Using FLEUR MaX-R8.1 with PBEsol, we determined which biaxial strain in the (111) plane brings the minimum direct gap of Mg3CdO4 (Pm-3m) to 2.92 eV, allowing a deviation of 0.01 eV. The crystal structures had previously been relaxed with PBE. Runs are available at -1.5, -1, -0.5 and 0 % and at no other settings.

A calculation at 0 % gives a value of 2.82 eV. An undershoot at the very first run, which used the outermost setting, leaves a single direction open. Moving one step in that direction, to -1 %, gives 2.89 eV.

From the last two runs, a linear estimate puts the target at approximately -1.43 %. At -1.5 %, the closest available setting, the value is 2.93 eV. As this falls within the tolerance, the search stops, having taken three runs in total.